Screening crystals of four elements for a target electronic permittivity

Using PBEsol in Quantum ESPRESSO, I went through 11 crystals of four elements one at a time to find one with an electronic permittivity of 2.043, allowing 0.200.

I started from the band gap values that earlier calculations had produced for the candidates:

| candidate | structure | band gap (eV) |
|---|---|---|
| Cs2RbKS6 | Cm | 1.349 |
| KAg2PS4 | I-42m | 1.168 |
| Li2VCuS4 | P-42m | 1.228 |
| Sr2TaGaO6 | Fm-3m | 3.994 |
| K2MgZnF6 | Fm-3m | 5.588 |
| Na2LiAlH6 | Fm-3m | 2.480 |
| RbKMg2F6 | Fm-3m | 7.115 |
| K3LaY2Te6 | C2/m | 1.238 |
| Li2AlGaTe4 | I-4 | 1.634 |
| Cs2LiAgCl4 | P4mm | 2.530 |
| MgZn2Cd3S6 | P3m1 | 1.345 |

In earlier results for crystals of four elements, the electronic permittivity was mostly lower when the band gap was larger, which I used to pick the next candidate.

The first candidate was KAg2PS4, and its electronic permittivity came out as 6.328. Too high, so I moved to a larger band gap and tried K2MgZnF6, whose band gap is 5.588 eV. The result was 2.230. With this crystal inside the tolerance, the search was complete after two runs.